The task is to find the biaxial strain in the (0001) plane at which the volume per atom of Ta2W3C2N3 (P3m1) reaches 10.33 Å³, within 0.01 Å³. Calculations with PBEsol in VASP answer it. Settings are fixed in advance. They are -0.5, 0, +0.5 and +1 %, and runs are possible at these only.

First run: at 0 %, the value is 10.41 Å³.

So far the result is too high. Since stretching a crystal usually gives it more volume, the search moves to −0.5 %. That run gives 10.33 Å³. This lies within the tolerance. The search took two runs.